Tuning the lattice parameter b of AgAuPd2 (C2/m): a search over pressure

To find the pressure giving AgAuPd2 (C2/m) a lattice parameter b of 2.78 Å (tolerance 0.01 Å), a series of EAM calculations was carried out in LAMMPS 22 Jul 2025. The settings open to calculation are limited to 0, 5, 10 and 15 GPa.

The initial calculation, at 0 GPa, returns 2.80 Å. At this stage the result is too high. It is known that pressure usually shortens the lattice parameters, so the search moved to 10 GPa, which gave 2.76 Å. A straight line through the last two runs reaches the target at about 5.0 GPa. The nearest available setting is 5 GPa, which gives 2.78 Å. This meets the target within the tolerance, so the search is complete after three runs.